### Screening films that contain zinc for a target value of the ionisation energy

Using PBEsol in VASP, the ionisation energy is calculated for one candidate after another, in order to find which of 9 films that contain zinc reaches 6.101 eV within 0.060 eV. The structures entering these calculations were taken from an earlier relaxation with PBE.

Earlier calculations provide the band gap for every candidate, as shown below.

| candidate | crystal structure | film | band gap (eV) |
|---|---|---|---|
| ZnBeO2(110) | I-42d | 9.1 Å | 2.60 |
| ZnSe(10-10) | wurtzite | 10.5 Å | 1.58 |
| ZnSiAsP(11-20) | R3m | 7.8 Å | 0.15 |
| ZnCd2S3(11-20) | P3m1 | 4.1 Å | 2.26 |
| Zn2CdSe2S(010) | Cm | 8.1 Å | 1.70 |
| MgZnO2(010) | C2/m | 7.6 Å | 0.75 |
| ZnWO4(010) | P2/c | 5.8 Å | 3.27 |
| Zn4CdTe5(100) | I-4m2 | 4.4 Å | 2.07 |
| Zn5TeS4(100) | I-4m2 | 7.9 Å | 1.33 |

Earlier results for films that contain zinc show that those with a larger band gap mostly have a higher ionisation energy. This guides the choice of candidates. For ZnSiAsP(11-20), the first candidate, the calculation gives 4.993 eV. The result lies below the target. The next choice is therefore ZnSe(10-10), whose band gap of 1.58 eV is larger. Its result is 5.723 eV. A straight line through the last two results puts the target at a band gap of about 2.32 eV. Of the crystals left, ZnCd2S3(11-20) comes nearest, with 2.26 eV. It gives 6.098 eV. The result matches the target of 6.101 eV within the tolerance, so this crystal is the one looked for, found after three runs.